### Screening films with (0001) faces by work function

Target: a work function of 3.1 eV, within 0.1 eV. Candidates: 12 films with (0001) faces. Each is calculated in turn with r2SCAN, using VASP 6.6.1.

From earlier calculations, the candidates have the following mean nearest-neighbour distances:

| candidate | crystal structure | film | mean nearest-neighbour distance (Å) |
|---|---|---|---|
| Li(0001) | R-3m | 22.3 Å | 3.0218 |
| Sc3Al(0001) | P6_3/mmc | 9.9 Å | 3.0195 |
| Ti3N2(0001) | R-3c | 9.5 Å | 2.0055 |
| AlRh3(0001) | P6_3/mmc | 4.3 Å | 2.5801 |
| WSn2(0001) | P6_222 | 7.5 Å | 2.7916 |
| ScCd3(0001) | P6_3/mmc | 4.8 Å | 2.9689 |
| GaAs(0001) | R-3m | 20.0 Å | 2.4640 |
| V3S4(0001) | P6_3/m | 4.8 Å | 2.2599 |
| ScSn3(0001) | P6_3/mmc | 8.4 Å | 3.0575 |
| BaSr4(0001) | R-3m | 17.2 Å | 4.2554 |
| Ga(0001) | R-3m | 18.4 Å | 2.5842 |
| La(0001) | hcp | 14.9 Å | 3.6846 |

Guide: among films with (0001) faces, earlier results link a larger mean nearest-neighbour distance with a smaller work function in most cases.

For Sc3Al(0001), the first candidate, the work function is 3.7 eV. To lower the result, the next crystal has a larger mean nearest-neighbour distance: La(0001), 3.6846 Å, giving 3.2 eV. The search is over: this is the crystal sought. Total: two runs.